### Lattice parameter a of MoN (NiAs type) as a function of pressure

The aim was to find the pressure at which the lattice parameter a of MoN (NiAs type) reached 2.8351 Å, within 0.0010 Å. This was answered with PBE calculations in the unnamed code. Runs were possible only at the following settings: 0, 2.5, 5, 7.5 and 10 GPa.

A first run at 0 GPa gave 2.8581 Å.
So far the value had been too high. It is known that pressure usually shortens the lattice parameters. On that basis 5 GPa was chosen next, and it gave 2.8428 Å.
From the last two runs, a linear estimate pointed to about 7.5 GPa. At 7.5 GPa, the nearest setting available, the result was 2.8355 Å.
That met the target of 2.8351 Å within the tolerance, so the search stopped.